We search 10 films that contain sulfur for an ionisation energy of 6.17 eV, allowing 0.06 eV. The ionisation energy of each candidate is computed separately with LDA in GPAW 26.7.0. Earlier calculations already provide the mean nearest-neighbour distance for every candidate, listed here.

| candidate | crystal structure | film | mean nearest-neighbour distance (Å) |
|---|---|---|---|
| Ga2S3(100) | Imm2 | 9.1 Å | 2.2180 |
| MgZn2S3(010) | Cm | 11.5 Å | 2.2820 |
| NaAlSeS(11-20) | R3m | 16.2 Å | 2.4734 |
| BaS(110) | rock salt | 13.3 Å | 3.0329 |
| Zn3SeS2(100) | Imm2 | 3.8 Å | 2.2337 |
| PdPtSe2S2(001) | P2_1/c | 5.6 Å | 2.2536 |
| La2S3(010) | Pnma | 6.1 Å | 2.7578 |
| SrS(001) | rock salt | 17.7 Å | 2.9350 |
| Ge5Te4S(010) | Cm | 8.1 Å | 2.6537 |
| Pb3TeSeS(11-20) | P3m1 | 6.4 Å | 2.7414 |

Candidates are chosen using a trend seen in earlier results for films that contain sulfur. Those with a larger mean nearest-neighbour distance mostly show a lower ionisation energy. Starting with PdPtSe2S2(001), we obtain 5.36 eV. Too low. The next choice is Ga2S3(100), whose mean nearest-neighbour distance of 2.2180 Å is smaller, and its result is 6.17 eV. With this, the crystal that was looked for is found.